Tuning the volume per atom of CdTe (zinc blende) by biaxial strain in the (110) plane

For CdTe (zinc blende), we want the biaxial strain in the (110) plane at which its volume per atom equals 34.070 Å³ within 0.030 Å³. Runs with PET-OMAD-S in UPET settle this. Calculations were possible only at -1.5, -1, -0.5 and 0 %.

Our first run is at 0 %, and it comes out at 34.267 Å³. The value so far is too high. Since stretching a crystal usually gives it more volume, the next setting should lie on the side that corrects this, so we try -1 %, which gives 33.907 Å³. A straight line through the last two runs reaches the target at about -0.55 %. The nearest available setting is -0.5 %, which gives 34.090 Å³. That is close enough to the target of 34.070 Å³, and the search stops after three runs.